The band gap of Zn3P2 (P4_2/nmc) is to be brought to 0.640 eV, within 0.008 eV. The required biaxial strain in the (001) plane is found by runs with rSCAN, done in Quantum ESPRESSO 7.5. Before these calculations, the structures had been relaxed with PBEsol. Available settings: -1, 0, +1 and +2 %. No other settings can be run.

The first run is made at -1 %. It gives 0.659 eV. Too high a value was returned by the first run. That run had been made at an extreme setting. For this reason the remaining candidates all lie on one side, and +1 % is taken next. The result is 0.539 eV. Between -1 % and +1 %, the target is crossed. Next, 0 % is chosen. The result is 0.640 eV. The result is close enough to 0.640 eV, and the search is complete.